For Al2GaAs3 (Imm2), the strain along [100] under uniaxial stress giving a volume per atom of 22.308 Å³ (within 0.020 Å³) is determined by GFN1-xTB calculations in tblite. Only the settings -3.6, -2.4, -1.2 and 0 % are accessible to the calculations.

The first run, at 0 %, gives 22.433 Å³. The result so far is too high. The search continues on the side indicated by the fact that stretching a crystal usually gives it more volume, with -2.4 % giving 22.198 Å³. A straight line through the two latest results meets the target near -1.3 %, so -1.2 % is run next. It gives 22.321 Å³. With the target of 22.308 Å³ met within tolerance, no further run is needed. The search took three runs.